The aim is to find which of 11 crystals of the Cu3Au type has a density of 7.532 g/cm³, within 0.400 g/cm³. The density is calculated for one candidate at a time with LAK in VASP 6.6.1.

The mean atomic mass of each candidate is already known and is listed below.

```
candidate,mean atomic mass (u)
Pt3Sn,176
Pt3Rh,172
TiZn3,61
YPt3,169
ScGa3,64
FeCo3,58
FePd3,94
AlPt3,153
HfRu3,120
FePt3,160
HfAl3,65
```

In selecting candidates, use was made of the observation that crystals of the Cu3Au type with a higher mean atomic mass mostly have a higher density, according to earlier results.

Pt3Sn is calculated first and gives 17.226 g/cm³. Since the result is too high, FePd3 is chosen next for its lower mean atomic mass of 94 u. Its calculated value is 10.062 g/cm³. A linear estimate based on the two most recent results suggests a mean atomic mass near 65 u. Calculated next is HfAl3, the nearest remaining at 65 u, giving 6.332 g/cm³. The search ended without a result. On the evidence of the computed values and the rule that guided the selection, the sought crystal would have a mean atomic mass between 65 u and 94 u, but none of the remaining untried candidates falls within that range. The closest value obtained was that of HfAl3, at 6.332 g/cm³.